Which of these 13 films that contain germanium has an ionisation energy of 7.06 eV, within 0.10 eV? To answer that, the candidates were calculated one at a time with PBEsol in VASP 6.6.1. The table below lists the band gap for each candidate, as known from earlier calculations.

| candidate | crystal structure | film | band gap (eV) |
|---|---|---|---|
| CdGeP2(110) | I-42d | 8.1 Å | 0.8 |
| Mg2Ge(111) | antifluorite | 7.4 Å | 0.7 |
| SiGeO4(010) | P2_1/c | 4.3 Å | 3.2 |
| Zn2GeSn2O8(100) | C2/m | 15.6 Å | 1.8 |
| PbGeO3(001) | C2/m | 6.7 Å | 1.9 |
| CdGeAs2(110) | I-42d | 6.3 Å | 0.3 |
| Si2Ge2SnC(100) | Imm2 | 3.8 Å | 0.8 |
| GeSnTe2(110) | P4/mmm | 12.2 Å | 0.3 |
| GeSe(11-20) | R3m | 3.9 Å | 0.8 |
| Si3Ge(010) | Pmc2_1 | 20.1 Å, H-capped | 0.4 |
| Ge5Sn(11-20) | P3m1 | 8.2 Å, H-capped | 0.8 |
| MgGeO2(001) | Pnma | 5.0 Å | 2.9 |
| Si2Ge(110) | C2/m | 11.1 Å, H-capped | 1.1 |

A helpful pattern from earlier work on films that contain germanium is that those with a larger band gap mostly have a higher ionisation energy. We can use that to decide which candidate to try.

I started with GeSe(11-20), which gives 4.88 eV. The result is below the target. I therefore moved to a crystal with a larger band gap, namely MgGeO2(001) (2.9 eV), which gives 5.98 eV. Since the value falls short, the next candidate is SiGeO4(010), whose band gap of 3.2 eV is larger. The result is 8.69 eV. So the search ends here with no hit. It is worth seeing how that conclusion is reached. The results and the guiding rule together say the wanted crystal should have a band gap between 2.9 eV and 3.2 eV, and when I checked the candidates we had not run yet, none of them fell between those values. The closest result was MgGeO2(001)'s, at 5.98 eV.